Candidates from a set of 9 crystals of space group P4/nbm are calculated one at a time with r2SCAN in the unnamed plane-wave code, until one shows a volume per atom of 25.37 Å³ within 0.60 Å³.

The table collects the mean atomic mass of the candidates, which we know before starting.

| candidate | mean atomic mass (u) |
|---|---|
| Ta4BC | 124.44 |
| SrAlGaS4 | 44.65 |
| YNbO4 | 40.97 |
| ZrSiO4 | 30.55 |
| ZrGeO4 | 37.98 |
| BiVO4 | 53.99 |
| SrAlGaSe4 | 71.46 |
| PbSeS | 106.08 |
| NiPdB | 58.64 |

Earlier results for crystals of space group P4/nbm show that those with a higher mean atomic mass mostly have a larger volume per atom, and this trend guides the choice among the candidates.

We start with ZrGeO4, whose volume per atom comes out at 10.33 Å³. The value falls short of the target, and we choose PbSeS, whose mean atomic mass is higher at 106.08 u. It gives 25.56 Å³. With this result, the search finds the crystal that matches the target of 25.37 Å³.